### C-axis Drude plasma energy of crystals that contain niobium: selection of a candidate

The c-axis Drude plasma energy of 8 crystals that contain niobium is calculated one candidate after another with PBEsol in the unnamed plane-wave code, until one is within 0.080 eV of 3.837 eV.

For each candidate, the Fermi velocity is already known from earlier calculations and is shown in the table.

| candidate | structure | mean Fermi velocity (×10⁵ m/s) |
|---|---|---|
| NbGaN2 | P3m1 | 3.80 |
| TiNbAl2 | I-4m2 | 3.28 |
| NbRu2 | I4/mmm | 4.30 |
| TiNbN | P3m1 | 2.86 |
| NbPt | NiAs type | 3.45 |
| NbWC | R3m | 5.06 |
| TaNbW2 | P4/mmm | 7.07 |
| Nb2CuRu | P4/mmm | 3.32 |

Among crystals that contain niobium, a higher Fermi velocity has mostly gone together with a higher c-axis Drude plasma energy in earlier results, and the choice was made accordingly.

The first calculation is for TiNbN and gives 2.713 eV.

The result is too low, so a crystal with a higher Fermi velocity is chosen next: NbGaN2, with 3.80 ×10⁵ m/s. It gives 3.844 eV.

The result matches the target of 3.837 eV, so this is the crystal sought. The search took two runs.